Steering Li4NiPdAs4 (C2/m) towards a target volume per atom through the biaxial strain in the (001) plane

The aim here is to find the biaxial strain in the (001) plane at which Li4NiPdAs4 (C2/m) has a volume per atom of 16.57 Å³, give or take 0.03 Å³, using calculations with LDA in SIESTA. The choice is limited, as the calculations can be carried out only at -1, -0.5, 0, +0.5 and +1 %.

We begin at +1 %, which yields 16.82 Å³. Because stretching a crystal usually gives it more volume, a value that is too high points towards 0 %. Running that setting yields 16.56 Å³. That is within the tolerance, so the search stops here. Exactly 16.57 Å³ would come at roughly +0.038 %, to judge by interpolating between the runs.